# Screening of chlorine-doped crystals by change in volume per atom

Among 12 chlorine-doped crystals, a crystal with a change in volume per atom within 0.2 % of 3.4 % is sought. Each candidate is calculated in turn with PBEsol, using VASP 6.6.1.

Values of the distance to the site's neighbours for all candidates were available from earlier calculations and are collected below.

| candidate | crystal structure | defect | mean distance to neighbours (Å) |
|---|---|---|---|
| NaCa2TlI6 | Amm2 | Cl-doped, cell of 30 atoms | 3.0164 |
| LaTa3O9 | C2/m | Cl-doped, cell of 26 atoms | 2.4277 |
| Zr4CN3 | P2/m | Cl-doped, cell of 32 atoms | 2.4844 |
| BaTi2As2O | P4/mmm | Cl-doped, cell of 24 atoms | 2.3588 |
| Mg2ZnCdS4 | R3m | Cl-doped, cell of 32 atoms | 2.7203 |
| K3SbSe4 | R3c | Cl-doped, cell of 32 atoms | 3.1618 |
| CuAgS | Pnma | Cl-doped, cell of 24 atoms | 2.6878 |
| K2TaNbO6 | P4/mmm | Cl-doped, cell of 30 atoms | 2.4176 |
| Al2O3 | C2/m | Cl-doped, cell of 30 atoms | 2.2454 |
| CaCu2O3 | Pmmn | Cl-doped, cell of 48 atoms | 2.1203 |
| LaCuSO | P4/nmm | Cl-doped, cell of 32 atoms | 3.1840 |
| SrTiO3 | P4/mmm | Cl-doped, +1.5% biaxial strain in the (001) plane, cell of 30 atoms | 2.3508 |

Earlier results for chlorine-doped crystals show that those with a larger distance to the site's neighbours mostly have a smaller change in volume per atom. This trend guides the choice of candidates. We start with Cl-doped K2TaNbO6, which gives 4.0 %. Being above the target, this calls for a larger distance to the site's neighbours. Cl-doped Zr4CN3, at 2.4844 Å, gives 2.9 %. A linear estimate from the last two results places the target near a distance to the site's neighbours of 2.4540 Å. The closest remaining candidate is Cl-doped LaTa3O9, at 2.4277 Å, with 3.3 %. This result lies within the tolerance, so this crystal is the one looked for.